Searching among crystals that contain palladium for a given elastic constant C44

Using MACE-MPA-0 in MACE, we calculate the elastic constant C44 of one candidate after another from 10 crystals that contain palladium until one comes within 3.00 GPa of 65.67 GPa. Earlier calculations give the volume per atom for every candidate, as set out in the following table.

```
candidate,structure,volume per atom (Å³)
Co3Pd2Si10,C2/m,14.20
GaPd4Ge,P-6m2,15.24
Co3Ni4Pd8Pt,R3m,13.70
TiPdPt2,P4mm,15.47
NiPdGe,P3m1,14.31
Pd3Ir3Si2Ge,P-6,14.50
In2AgAuPd2,P3m1,18.03
MnFeNi3Pd3,P4mm,13.27
Al2Ga2Pd7,P-6m2,15.92
FeNi2Pd,R3m,12.56
```

The choice is guided by earlier results for crystals that contain palladium, in which those with a larger volume per atom mostly have a lower elastic constant C44.

We start with Pd3Ir3Si2Ge. Its elastic constant C44 is 86.50 GPa.

The result is above the target. We therefore move to a larger volume per atom and take TiPdPt2 (15.47 Å³), which gives 77.31 GPa.

Since the value exceeds the target, the next candidate should have a larger volume per atom. This is Al2Ga2Pd7, at 15.92 Å³, which yields 4.85 GPa.

The search ends here without a match. Judging by the results so far and the rule that guided the search, the crystal sought should have a volume per atom between 15.47 Å³ and 15.92 Å³, yet none of the candidates still untried falls in that range. The closest result was that of TiPdPt2, at 77.31 GPa.